Which of these 10 crystals of two elements has a Sommerfeld coefficient of 8.798 mJ/(K²·mol of atoms), within 0.400 mJ/(K²·mol of atoms)? I calculated the Sommerfeld coefficient one candidate at a time with PBEsol+DMFT in w2dynamics 1.1.5 on the bands of Quantum ESPRESSO 7.5. The geometries used here were relaxed with PBEsol first. DMFT describes the paramagnet at 600 K.

From earlier calculations, the quasiparticle mass enhancement of each candidate is already known:

<table>
<tr><th>candidate</th><th>structure</th><th>mass enhancement</th></tr>
<tr><td>MnB</td><td>I4_1/amd</td><td>2.586</td></tr>
<tr><td>MnFe</td><td>R-3m</td><td>1.841</td></tr>
<tr><td>AgRu</td><td>R-3m</td><td>1.460</td></tr>
<tr><td>Cr5Co</td><td>Cmmm</td><td>2.024</td></tr>
<tr><td>FeCo5</td><td>P-62m</td><td>2.139</td></tr>
<tr><td>ZnNi3</td><td>Cu3Au type</td><td>1.962</td></tr>
<tr><td>CrB2</td><td>P6/mmm</td><td>2.000</td></tr>
<tr><td>Mn3As</td><td>Pm-3n</td><td>2.882</td></tr>
<tr><td>CoNi</td><td>R-3m</td><td>2.249</td></tr>
<tr><td>Co4Pt5</td><td>I4/mmm</td><td>2.482</td></tr>
</table>

The choice leans on earlier results for crystals of two elements, where a larger quasiparticle mass enhancement has mostly meant a larger Sommerfeld coefficient. Starting with CoNi, the calculated Sommerfeld coefficient is 15.732 mJ/(K²·mol of atoms). The result is above the target, so the next candidate should have a smaller quasiparticle mass enhancement. AgRu has 1.460 and comes out at 4.257 mJ/(K²·mol of atoms). A linear estimate from the two most recent results suggests a quasiparticle mass enhancement of approximately 1.772. The nearest remaining candidate is MnFe, with 1.841, which yields 7.712 mJ/(K²·mol of atoms). A straight line through the last two results puts the target at a quasiparticle mass enhancement of about 1.961. Among the remaining candidates, ZnNi3 comes nearest, at 1.962. It gives 8.738 mJ/(K²·mol of atoms). So this crystal is the one, and no further candidates need checking.